At which biaxial strain in the (111) plane does the density of BaB6 (Pm-3m) reach 4.29 g/cm³? A deviation of 0.01 g/cm³ is allowed. The runs use PBEsol in GPAW. The settings at which a calculation may be performed are restricted to -1.5, 0, +1.5 and +3 %.

The first result is 4.48 g/cm³. It comes from the run at -1.5 %.

So far the result was too high. It is known that stretching a crystal usually lowers its density. That pointed to +1.5 % as the next setting. The run gave 4.29 g/cm³.

The value is close enough to the target. No further runs are needed.